Which of 13 crystals of space group C2/m has a Debye temperature of 279.2 K, within 20.0 K? We calculate the Debye temperature one candidate at a time with PET-OMAD-S in UPET. The mean nearest-neighbour distance of each candidate is known from earlier calculations and is listed in the following table.

```
candidate   mean nearest-neighbour distance (Å)
Ta3NbC4                                    2.21
Ti2SiGe                                    2.60
Ge3SnSe4                                   2.77
Sc2Ga2InN5                                 2.15
Sc2AlIn3N6                                 2.17
Zr5CN4                                     2.27
AlGaSbAs                                   2.71
Sc4GaInN6                                  2.18
HfTi2V3N6                                  2.05
AgAuPt2                                    2.77
Be3Cu                                      2.22
NaLi2Rh3O6                                 2.08
ZrTa3C4                                    2.22
```

The choice of candidates was guided by earlier results for crystals of space group C2/m, in which a larger mean nearest-neighbour distance mostly came with a lower Debye temperature. The first candidate is Sc4GaInN6, whose Debye temperature comes out as 690.0 K. The value exceeds the target, so the next candidate has a larger mean nearest-neighbour distance. This is AgAuPt2, with 2.77 Å, and it gives 221.2 K. From the last two results, a linear estimate suggests a mean nearest-neighbour distance of about 2.70 Å. Among the remaining crystals, AlGaSbAs (2.71 Å) lies nearest and gives 278.6 K. Its value matches the target of 279.2 K within the tolerance, so this crystal is the one the search was looking for.